For CrMoO6 (P4/mmm) I wanted the pressure at which the density reaches 3.981 g/cm³, within 0.006 g/cm³. I searched for it with r2SCAN calculations in VASP 6.6.1. The available settings are 0, 2.5, 5 and 7.5 GPa. No runs are possible between or beyond these values.

At 2.5 GPa, the first run gave 4.026 g/cm³. The value so far is too high. Since pressure raises the density, I moved to 0 GPa, which gave 3.981 g/cm³. Since this lies within the tolerance, no further runs were needed. The search took two runs in total.